Screening crystals that contain zirconium for a target density

To find a density of 6.030 g/cm³ within 0.200 g/cm³ among 16 crystals that contain zirconium, we calculated the candidates one at a time with SevenNet-l3i5 in SevenNet 0.13.0. The table below gives the known mean atomic mass of each candidate.

<table>
<tr><th>candidate</th><th>structure</th><th>mean atomic mass (u)</th></tr>
<tr><td>ZrHfTi2O8</td><td>C222</td><td>41</td></tr>
<tr><td>ZrHf2O6</td><td>C222</td><td>60</td></tr>
<tr><td>Zr2Hf2Si3Ge</td><td>Pm</td><td>87</td></tr>
<tr><td>Ba3Zr2SnO9</td><td>P-3m1</td><td>57</td></tr>
<tr><td>ZrTiN2O</td><td>Cc</td><td>37</td></tr>
<tr><td>Zr3Cu4Si2</td><td>P-62m</td><td>65</td></tr>
<tr><td>Ba3ZrSnPbO9</td><td>Amm2</td><td>65</td></tr>
<tr><td>Y4Zr3HfO14</td><td>R-3m</td><td>47</td></tr>
<tr><td>ZrHfGe2O8</td><td>C222</td><td>45</td></tr>
<tr><td>Ca2Zr2Se5S</td><td>Amm2</td><td>69</td></tr>
<tr><td>ZrV3Si8</td><td>Cm</td><td>39</td></tr>
<tr><td>Zr3HfO8</td><td>Immm</td><td>48</td></tr>
<tr><td>ZrTiS3O</td><td>Amm2</td><td>42</td></tr>
<tr><td>ZrHfTa2O8</td><td>P-4m2</td><td>63</td></tr>
<tr><td>Mg4ZrGeO8</td><td>C2/m</td><td>28</td></tr>
<tr><td>Zr3O2</td><td>R-3c</td><td>61</td></tr>
</table>

In earlier results for crystals that contain zirconium, the ones with a higher mean atomic mass have mostly had a higher density too. We use this to pick the next candidate.

A first calculation for Mg4ZrGeO8 gives a density of 4.008 g/cm³.

Too low. We move to a higher mean atomic mass and try Y4Zr3HfO14 (47 u), which gives 5.777 g/cm³.

From the last two results, a straight line suggests a mean atomic mass of roughly 50 u. We try Zr3HfO8 (48 u), the nearest remaining, and get 6.091 g/cm³.

This crystal is the one we were after, and the search ends.